The question in this part is which of 11 crystals that contain copper has an effective hole mass of 0.671 mₑ, within 0.040 mₑ, where the effective hole mass is calculated for one candidate at a time with r2SCAN in GPAW 26.7.0. The following table summarises the band gap of each candidate as known from earlier calculations.

| candidate | band gap (eV) |
|---|---|
| MgCuP (P4/nmm) | 0.44 |
| ZrZnCu2Se3S (P1) | 1.09 |
| AlGaCu2Te2Se2 (C2) | 0.87 |
| AlCuTe2 (Pmn2_1) | 0.47 |
| ScCuSeS (Pmm2) | 1.36 |
| Li2Cu2TeSe (P4mm) | 1.18 |
| Mn2Cu4SiGeS8 (Pm) | 0.92 |
| MnCu2GeS4 (Pmn2_1) | 0.76 |
| Ca2GaCuSe4 (I-42m) | 1.14 |
| CuSbS2 (P3m1) | 0.51 |
| Rb2CuSbCl6 (Fm-3m) | 0.83 |

Among crystals that contain copper, previous results suggest that when the band gap is larger, the effective hole mass is mostly larger too, so this relation was used to select candidates.

Starting with Mn2Cu4SiGeS8, the effective hole mass comes out as 0.601 mₑ. As this is too low, a crystal with a larger band gap was needed, so ZrZnCu2Se3S (band gap of 1.09 eV) came next and gave 0.678 mₑ. This value is sufficiently close to the target, so this crystal is the one the search was aiming for.